We look for the biaxial strain in the (0001) plane at which the volume per atom of Zn2CdHgS4 (P3m1) reaches 22.742 Å³, within 0.050 Å³, and answer this with Stillinger-Weber calculations in LAMMPS 22 Jul 2025. At present the workflow accepts just the settings -2, -1, 0, +1 and +2 %.

Our first run uses 0 % and returns 22.240 Å³. The result so far is too low. Since stretching a crystal usually gives it more volume, the search moves to +2 %, which gives 22.729 Å³. This lies within the tolerance, and the search closes after two runs.